## Searching over the pressure to reach a target volume per atom for ZrAl2PbO6 (I-42m)

For ZrAl2PbO6 (I-42m), we looked for the pressure at which the volume per atom was 9.91 Å³, give or take 0.04 Å³. We ran r2SCAN in VASP 6.6.1 at one setting after another. We restricted ourselves to 0, 5, 10, 15 and 20 GPa, because no calculations could be carried out at any other setting.

We started at 0 GPa and got 10.35 Å³.

We were too high at this stage. Since pressure lowers the volume per atom, we moved to 5 GPa, on the side that should correct this. That run gave 10.11 Å³.

A linear estimate from the last two runs put the target near 9.2 GPa. We used 10 GPa, the closest setting we could take, and obtained 9.89 Å³.

That was close enough, and the search ended here.